**HoGa3Cd2Co (P-4m2): finding the biaxial strain in the (001) plane that gives a chosen strain normal to the plane**

At what biaxial strain in the (001) plane does the strain normal to the plane of HoGa3Cd2Co (P-4m2) reach -1.71 %, within 0.30 %? Calculations with MACE-MPA-0 in MACE 0.3.16 answer this question. The available runs are limited to -3, -1.5, +1.5 and +3 %.

The search starts at -3 %, where the value is 3.02 %.

At this stage the value is too high. Because a crystal that is stretched in a plane usually gets thinner across it, the search moves to +1.5 %. The result is -1.52 %.

The result falls within the tolerance around the target. The search is complete after two runs.